Target: an effective hole mass of 0.9 mₑ, within 0.1 mₑ. Candidates: 10 crystals of space group P6_3mc. Each is calculated in turn with PBE in VASP. From earlier calculations, the minimum direct gap is known for every candidate:

| candidate | minimum direct gap (eV) |
|---|---|
| MgTe | 2.340 |
| ZnSe | 1.148 |
| AlGa2P3 | 1.539 |
| Mg3Te2Se | 1.880 |
| ZnTe | 1.071 |
| Ga2InN3 | 0.453 |
| MgBeSe2 | 2.605 |
| Al2BN3 | 4.413 |
| In2BN3 | 0.304 |
| ZnS | 2.045 |

For crystals of space group P6_3mc, earlier results link a larger minimum direct gap to a larger effective hole mass in most cases, which helps pick the next candidate.

The search starts with ZnS, which gives 0.4 mₑ. The result falls short of the target, so a crystal with a larger minimum direct gap follows. Al2BN3, with 4.413 eV, gives 0.9 mₑ. This is the crystal that was looked for, so the search ends.